### TiNbCrN3 (P3m1): setting the density with the biaxial strain in the (0001) plane

The question here is at which biaxial strain in the (0001) plane the density of TiNbCrN3 (P3m1) reaches 6.714 g/cm³, within 0.010 g/cm³. We answer it with PBE calculations in VASP 6.6.1. The available settings are limited to -3, -2, -1 and 0 %.

The first run, at 0 %, gives 6.672 g/cm³.

Our current value is too low, and stretching a crystal usually lowers its density. The search therefore moves to -1 %, which gives 6.745 g/cm³. The search ends without a match. The target of 6.714 g/cm³ falls between the results of the neighbouring settings -1 % and 0 %, yet both miss it by more than the tolerance. Of the two, -1 % comes closest with 6.745 g/cm³. Drawing a straight line between them puts the target at about -0.6 %.